Locating the biaxial strain in the (0001) plane at which CaMg2Sb2 (P-3m1) reaches a target minimum direct gap

This section determines the biaxial strain in the (0001) plane that gives CaMg2Sb2 (P-3m1) a minimum direct gap of 1.726 eV, within 0.020 eV, from PBEsol calculations in GPAW. The available settings are limited to -1.5, -1, -0.5 and 0 %.

The search begins at 0 %, which gives 1.401 eV. Because the first run already sits at the end of the available range and its result is too low, the search continues on the one remaining side with −1 %, which yields 1.619 eV.

A linear estimate from the last two runs places the target near −1.49 %. We run the closest available setting, −1.5 %, and obtain 1.732 eV. This value is within the tolerance, which ends the search.